Using PBE in VASP, candidates from 13 crystals that contain gallium are calculated one after the other until one has a Young's modulus within 8 GPa of 248 GPa.

Known volumes per atom of the candidates, taken from earlier calculations:

| candidate | structure | volume per atom (Å³) |
|---|---|---|
| GaBi | zinc blende | 33.6 |
| GaBO3 | R-3c | 8.9 |
| Al3Ga2Sb4As | Imm2 | 28.8 |
| Ga2InP3 | P6_3mc | 22.7 |
| AlGa2B3P3N3 | P31m | 11.9 |
| MgScGaO4 | R3m | 11.6 |
| GaIn2Sb2As | P3m1 | 32.1 |
| Al2GaSb3 | P3m1 | 30.2 |
| YAlGaN3 | Cm | 13.1 |
| MnGaCo2 | Heusler | 11.7 |
| Li3Al2GaO6 | P31m | 10.6 |
| Al3GaIn2P6 | P31m | 22.6 |
| Ga2In2AsP3 | Cmm2 | 24.3 |

For crystals that contain gallium, past results show a larger volume per atom usually together with a lower Young's modulus. Candidates are picked accordingly. Starting with Ga2InP3, the result is 103 GPa. With the value too low, GaBO3 comes next for its smaller volume per atom of 8.9 Å³, and it gives 250 GPa. This is the crystal we were looking for, so the search stops here.